The search concerned 11 crystals that contain barium. A shear modulus of 72.8 GPa, with a tolerance of 3.0 GPa, was to be found, and the candidates were calculated one at a time at the SevenNet-l3i5 level with SevenNet. For each candidate, the formation energy was determined in earlier calculations. These values are listed in the following table.

```json
[
  {"candidate": "BaSrZnP2", "structure": "Cmc2_1", "formation energy (eV/atom)": -0.956},
  {"candidate": "BaPbO3", "structure": "cubic perovskite", "formation energy (eV/atom)": -1.682},
  {"candidate": "Ba2HfTiO6", "structure": "Fm-3m", "formation energy (eV/atom)": -3.229},
  {"candidate": "BaGa2Si2O8", "structure": "P-3", "formation energy (eV/atom)": -2.547},
  {"candidate": "Ba3Zr2HfO9", "structure": "P-3m1", "formation energy (eV/atom)": -3.283},
  {"candidate": "Ba2ScTiO6", "structure": "Fm-3m", "formation energy (eV/atom)": -2.974},
  {"candidate": "BaLaRu2O6", "structure": "Fm-3m", "formation energy (eV/atom)": -1.836},
  {"candidate": "Ba2SrZr2Nb2O12", "structure": "R-3m", "formation energy (eV/atom)": -2.984},
  {"candidate": "Ba3Ru2SnO9", "structure": "Cmmm", "formation energy (eV/atom)": -1.848},
  {"candidate": "Ba2TiTaO6", "structure": "Fm-3m", "formation energy (eV/atom)": -3.018},
  {"candidate": "Ba4Mg2P3Cl3", "structure": "C2/m", "formation energy (eV/atom)": -1.386}
]
```

The selection is guided by earlier results for crystals that contain barium, in which a higher formation energy mostly went with a lower shear modulus.

The first candidate was Ba4Mg2P3Cl3, for which a shear modulus of 10.8 GPa was obtained. The value falls short of the target. Accordingly, Ba2TiTaO6, whose formation energy is lower at -3.018 eV/atom, was calculated next and yielded 79.2 GPa. A linear estimate from the last two results placed the target at a formation energy of about -2.865 eV/atom. The nearest candidate left was Ba2ScTiO6 (-2.974 eV/atom), which gave 71.5 GPa. The target of 72.8 GPa is thus met within the tolerance, and the search is concluded after three runs.